I look among 11 crystals that contain palladium for one with a density of 9.316 g/cm³, within 0.200 g/cm³. Each candidate is calculated separately with MACE-MPA-0 in MACE 0.3.16.

The mean atomic mass of each candidate is already known and listed below.

| candidate | structure | mean atomic mass (u) |
|---|---|---|
| Cs2Pd2PtSe4 | Fmmm | 110.0 |
| Hf2CoPd3Si4 | C222 | 84.8 |
| Pd2IrRuGe2 | P4/nmm | 108.6 |
| Ni2Pd2SiGe | P-6m2 | 71.8 |
| Ag3Pd | Cu3Au type | 107.5 |
| VPd3 | Cu3Au type | 92.6 |
| Co3PdSiGe | Pmma | 64.0 |
| CoPdRu2Si8 | R-3m | 49.3 |
| MnFe2Pd9 | P4/mmm | 93.7 |
| Al4AuPd | R-3m | 68.6 |
| NiPd2MoGe2 | P-4m2 | 85.5 |

Among crystals that contain palladium, earlier results show that a higher mean atomic mass mostly comes with a higher density. So I use the mean atomic mass to decide which candidate to try.

I begin the search with Al4AuPd and obtain 6.340 g/cm³.

The result is below the target. I therefore choose MnFe2Pd9, with a higher mean atomic mass of 93.7 u, and get 10.370 g/cm³.

The last two results, joined by a straight line, point to a mean atomic mass of about 87.1 u. I pick NiPd2MoGe2, the nearest remaining candidate with 85.5 u, which gives 9.438 g/cm³.

With this result I have found the crystal I was looking for.